The aim is the pressure at which ScGa2InO6 (P3m1) has a minimum direct gap of 2.116 eV, to within 0.010 eV. Calculations use PBEsol in FLEUR. Only the settings 0, 2, 4 and 6 GPa are available for calculation, and no values in between can be run.

The search begins at 0 GPa, with a result of 1.966 eV. The opening run, at the extreme setting, gave a value below the target. That leaves settings on a single side, and 4 GPa came next, with a result of 2.116 eV. This is within the tolerance. The search is complete after two runs.